**Worked example: searching crystals that contain magnesium for a given volume per atom**

We are given 15 crystals that contain magnesium and need one with a volume per atom of 29.6 Å³, to within 0.8 Å³. Candidates are calculated one by one using PET-OMAD-S+D3(BJ) in UPET 0.3.1. Already available for each candidate is its mean atomic mass, as listed here.

```
candidate           mean atomic mass (u)
MgZnSi2S6 (P1)                     33.82
Mg3Zn3Al4N8 (C2)                   27.17
MgCd4O5 (Cm)                       55.39
MgGeSe3 (R3c)                      66.77
Mg3CdTe4 (Amm2)                    86.97
MgZnTe2 (P3m1)                     86.22
SrMg2Bi2 (P-3m1)                  110.84
MgZnCd2S4 (Cm)                     55.34
MgCl2 (CdI2 type)                  31.74
SrMgO2 (P4/mmm)                    35.98
MgSiN2 (R3m)                       20.10
Mg2Sn3O8 (C2/m)                    40.98
MgZn3Si2Sn2N8 (C2)                 39.13
Mg2ZnCdS4 (P3m1)                   44.33
MgZn5Te6 (Pmm2)                    93.07
```

Among crystals that contain magnesium, earlier results show that the volume per atom is mostly larger where the mean atomic mass is higher. This rule guides the search. Starting with MgZn5Te6, the calculation gives a volume per atom of 27.8 Å³. To bring the value up, the next candidate has a higher mean atomic mass: SrMg2Bi2 (110.84 u). It returns 29.7 Å³. That result matches the target of 29.6 Å³, and the search stops after two runs.